### Dependence of the density of Si5SnC6 (P3m1) on biaxial strain in the (0001) plane

The aim is to find the biaxial strain in the (0001) plane at which the density of Si5SnC6 (P3m1) reaches 4.4 g/cm³, within 0.1 g/cm³. This is determined by calculations with PET-OMat-S in UPET. The runs are restricted to the settings -4.5, -3, -1.5 and 0 %.

Starting at -3 % gave 4.2 g/cm³.

As the result is too low and stretching a crystal usually lowers its density, the search was moved accordingly. With -4.5 %, 4.4 g/cm³ was obtained.

This lies within the tolerance, and the search was completed.